This search sought the shear strain between [001] and [100] giving Ta2O5 (Cmmm) a minimum direct gap of 5.23 eV, within 0.01 eV. All runs used DSH with the unnamed code. All structures were taken from prior relaxations with HSE06. Runs were possible only at 0, +1.8, +3.6 and +5.4 %.

Run 1 was made at 0 % and gave 5.27 eV. An initial value above the target, obtained at the limit of the range, left settings on only one side to try. Next was +1.8 %: 5.26 eV. The direction was right, the step too small. The next run, at +5.4 %, gave 5.17 eV. A straight line through the last two runs reached the target at about +3.0 %. The nearest available setting, +3.6 %, gave 5.23 eV. This was within the tolerance, and the search for 5.23 eV ended after four runs.

All runs described above are listed below in the order in which they were made.

\begin{tabular}{lr}
\hline
strain (\%) & minimum direct gap (eV) \\
\hline
0 & 5.27 \\
1.8 & 5.26 \\
5.4 & 5.17 \\
3.6 & 5.23 \\
\hline
\end{tabular}